The task was to find, among 13 crystals of three elements, one whose mean nearest-neighbour distance was 2.2332 Å within 0.0200 Å. Candidates were calculated one at a time with PBEsol in Quantum ESPRESSO 7.5. The mean atomic mass was already known for each candidate and is listed below.

| candidate | structure | mean atomic mass (u) |
|---|---|---|
| Be4SeS3 | P-43m | 26.4 |
| YIr3B2 | P6/mmm | 114.5 |
| TiNbSe4 | Cmmm | 76.1 |
| CoRu3Si8 | Pm-3m | 48.9 |
| NiCu2Sn | Heusler | 76.1 |
| Cd4Te3Se | R3m | 113.9 |
| V2PC | P4/mmm | 36.2 |
| Nb2CN | R-3m | 53.0 |
| Nb3CN2 | P6_322 | 53.1 |
| Ta2Nb2N5 | Cm | 68.6 |
| PdSeS | Pca2_1 | 72.5 |
| TiNbH4 | P4/mmm | 24.1 |
| TiPtSi2 | P2_1/m | 74.8 |

We relied on a trend seen earlier for crystals of three elements, where those with a higher mean atomic mass mostly also had a larger mean nearest-neighbour distance.

We started with TiNbSe4, which gave 2.4970 Å.

The value exceeded the target, so we moved to a lower mean atomic mass and took V2PC (36.2 u), which gave 2.2293 Å.

With this result the crystal was identified, and the search was complete.